The task is to find, among 9 point defects in crystals that contain cobalt, a crystal whose substitution energy is 1.40 eV within 0.10 eV. Each candidate is calculated in turn with r2SCAN+rVV10, using the unnamed code. Previous calculations supply the change in volume per atom for all candidates. They are collected in the following table.

| candidate | crystal structure | defect | change in volume (%) |
|---|---|---|---|
| Al3Co | P4/mmm | Mn-doped, cell of 32 atoms | 1.06 |
| Co3CuN | Pm-3m | C-doped, cell of 40 atoms | 0.24 |
| CoH2O2 | C2/m | Ag-doped, cell of 30 atoms | 3.77 |
| Hf4Co7Ge6 | Im-3m | Ir-doped, cell of 34 atoms | 0.95 |
| Co | hcp | Ge-doped, cell of 36 atoms | 1.08 |
| TiCoSi | P-62m | Fe-doped, cell of 27 atoms | 0.08 |
| V7Co | Im-3m | Zr-doped, cell of 32 atoms | 1.95 |
| AlCo2Si2 | P-3m1 | As-doped, cell of 45 atoms | 0.55 |
| CoPdO2 | R-3m | Al-doped, cell of 28 atoms | 0.15 |

Guide for the search: in earlier results for point defects in crystals that contain cobalt, a larger change in volume per atom mostly came with a higher substitution energy. First comes Al-doped CoPdO2, whose substitution energy is −4.63 eV. The value falls short of the target. A crystal with a larger change in volume per atom is next, Ag-doped CoH2O2 with 3.77 %, and it gives 2.30 eV. Above the target: the next choice is Zr-doped V7Co, with a smaller change in volume per atom of 1.95 %, giving 1.47 eV. This crystal is the one sought, and the search ends.